Problem: determine the biaxial strain in the (001) plane that gives YMgAuPb (F-43m) a density of 9.039 g/cm³ ± 0.010 g/cm³. Method: PBE, as run in GPAW. Runs can be carried out at -1, 0, +1 and +2 %, and at no other setting.

A first calculation at 0 % gives 9.095 g/cm³. The value so far is too high. Since stretching a crystal usually lowers its density, the next setting is +2 %, which gives 8.937 g/cm³. A linear estimate gives about +0.7 %. The next run uses the nearest available setting, +1 %, and yields 9.045 g/cm³. This is within the tolerance, so the search ends.